Determination of the pressure that gives Mg3Zn2Be3S8 (C2/m) a prescribed lattice parameter a

Calculations with PBE in VASP are used to find the pressure at which the lattice parameter a of Mg3Zn2Be3S8 (C2/m) comes to 24.2389 Å, allowing a deviation of 0.1000 Å. The available settings are restricted to 0, 2, 4 and 8 GPa, and no intermediate values can be computed.

Starting at 0 GPa, one obtains 24.7965 Å. The next run uses 2 GPa and gives 24.2188 Å. This setting was chosen because the value so far was too high, and pressure usually shortens the lattice parameters. The result is thus close enough to the target, and the search is complete after two runs. Interpolated between the runs, the exact target of 24.2389 Å lies at approximately 1.93 GPa.